Adjusting pressure to reach a target mean nearest-neighbour distance in La2AlRuO6 (P4/mmm)

The question is at which pressure the mean nearest-neighbour distance of La2AlRuO6 (P4/mmm) reaches 2.047 Å, within 0.001 Å. We answer it with PBEsol calculations in VASP. Only the settings 0, 1.5, 3 and 4.5 GPa can be used here, so any value in between has to be judged from these runs.

At 0 GPa, the result is 2.057 Å.

At this point the result is too high. It is known that pressure usually brings the atoms closer together. Following that, the next run uses 3 GPa, and the value there is 2.047 Å. This is acceptably close to the target of 2.047 Å, so the search is complete.